Search for a given longitudinal speed of sound among crystals of space group R3m that contain tellurium

Among 13 crystals of space group R3m that contain tellurium, the one sought has a longitudinal speed of sound of 3.245 km/s, allowing 0.030 km/s. Its longitudinal speed of sound is obtained candidate by candidate with PET-MAD-S 1.6 in UPET.

From earlier calculations, the volume per atom of every candidate is already known:

```
candidate    volume per atom (Å³)
BeCd4Te5                    32.62
ZnCd3Te3Se                  31.85
Mg3ZnTe3Se                  30.50
Zn5Cd2Te7                   30.34
CuGeAsTe                    24.71
SnPb3Te2Se2                 31.84
TiRe3Te4S4                  21.87
NaAsTeSe                    26.03
Zn2Cd2Te3Se                 30.17
NaSbTeSe                    28.94
NaBiTeSe                    30.03
HgZnTe2                     31.90
ZnCd4Te5                    33.82
```

Among crystals of space group R3m that contain tellurium, a larger volume per atom has mostly gone with a lower longitudinal speed of sound in earlier results, and the search uses this to choose.

1. CuGeAsTe comes first. Its longitudinal speed of sound is 4.015 km/s.
2. Since the result exceeds the target, BeCd4Te5 follows, its volume per atom being larger at 32.62 Å³. The result is 3.242 km/s.

The answer is BeCd4Te5, whose result of 3.242 km/s meets the target after two runs.